Which of 13 crystals that contain oxygen has a minimum direct gap of 0.613 eV, within 0.100 eV? To answer this, we calculated the minimum direct gap of the candidates one at a time, with r2SCAN+D3(BJ) in the unnamed plane-wave code. The structures used here were relaxed beforehand with PBEsol.

The table below gives the mean atomic mass of each candidate, which was known before the search began.

```
candidate           mean atomic mass (u)
MgZnBi4O12 (Pm)                       62
LuV4AgO12 (P-1)                       38
MgZnCdO3 (Cm)                         42
Zr4HfO10 (R-3m)                       47
LaScAl2O6 (P2_1/c)                    33
CsTe2O6 (R-3m)                        54
Sr4RhSbO8 (C2/m)                      50
ScInCu2O4 (C2/m)                      44
ScAl2BiO6 (P2_1/c)                    40
LuScAl2O6 (P2_1/c)                    37
MgZn4O5 (R3m)                         37
Na8Ti3SnO12 (C2)                      27
Sr2ZrTiO6 (I4/m)                      41
```

Within crystals that contain oxygen, earlier results show the mean atomic mass and the minimum direct gap moving in opposite directions for the most part, with a higher mean atomic mass mostly meaning a smaller minimum direct gap, and this informed the order of the search.

For MgZnBi4O12, the first candidate, the minimum direct gap turned out to be 0.349 eV. The result was too low. We therefore chose a candidate with a lower mean atomic mass, CsTe2O6 with 54 u, and obtained 0.599 eV. The search therefore stopped with this crystal as the one being looked for.